### Setting the effective hole mass of ZrSiC2 (P6_3mc) by variation of biaxial strain in the (0001) plane

Calculations (revPBE, SIESTA) are used to find at which biaxial strain in the (0001) plane the effective hole mass of ZrSiC2 (P6_3mc) equals 0.556 mₑ, to within 0.006 mₑ. Geometries: relaxed earlier with PBEsol. Calculations can be carried out at -3, -2, -1 and 0 % and at no other settings.

A first run at 0 % gives 0.674 mₑ. With the first value too high and the first setting already at the edge of the range, all remaining candidates lie on one side. The run at -2 % followed, giving 0.591 mₑ. A straight line through the last two runs reaches the target at about -2.8 %. The nearest available setting, -3 %, gives 0.559 mₑ. This is within the tolerance, and the search ends.